This search varies the shear strain between [001] and [110] for C (diamond). The target maximum zone-centre phonon frequency without LO shift is 1321.8 cm⁻¹, within 2.0 cm⁻¹. Each run is a calculation with N12 in VASP. The choice of setting is limited to 0, +1.12, +2.25 and +3.38 %.

Run 1 is at 0 %. It gives 1292.9 cm⁻¹. Run 1 was at an end of the available range. The value was too low. The search continues on the one remaining side. Setting +1.12 % gives 1307.3 cm⁻¹. A linear estimate from the last two runs gives about +2.2 %. The run is made at +2.25 %, the nearest setting. Result: 1321.3 cm⁻¹. This lies within the tolerance. The search is complete after three runs.